The task is to find the pressure that brings the lattice parameter c of SnSb2O4 (R-3m) to 30.0266 Å, within 0.0400 Å. Each run is a PBE+D3(BJ) calculation in the unnamed plane-wave code. Runs are available only at 0, 0.5, 1 and 2 GPa.

The starting point is 0 GPa. There the value is 30.8813 Å. So far the value is too high. We know that pressure usually shortens the lattice parameters. The search therefore moves to 1 GPa. The result is 30.4946 Å. A linear estimate from the last two runs points to about 2.21 GPa. The closest setting we can use is 2 GPa. The result there is 30.0312 Å. This falls within the tolerance. No further runs are needed.

All runs so far are collected below in the order in which they were carried out.

```
pressure (GPa),c (Å)
0,30.8813
1,30.4946
2,30.0312
```